Goal for TlBr (CsCl type): find the biaxial strain in the plane normal to [111] at which its volume per atom reaches 33.10 Å³, within 0.02 Å³. We calculate this with PBE in the unnamed plane-wave code. The available settings are limited to -2.5, -1.25, -0.83, -0.42, 0, +0.42, +1.25, +1.67 and +2.08 %, and the answer must be sought among these.

First run at 0 %: 33.29 Å³. With the value too high and knowing that stretching a crystal usually gives it more volume, we step over to −1.25 %. That run gives 33.03 Å³. Drawing a straight line through the last two points puts the target near −0.91 %. So next is −0.83 %: 33.09 Å³. That matches 33.10 Å³ within the tolerance. Search finished.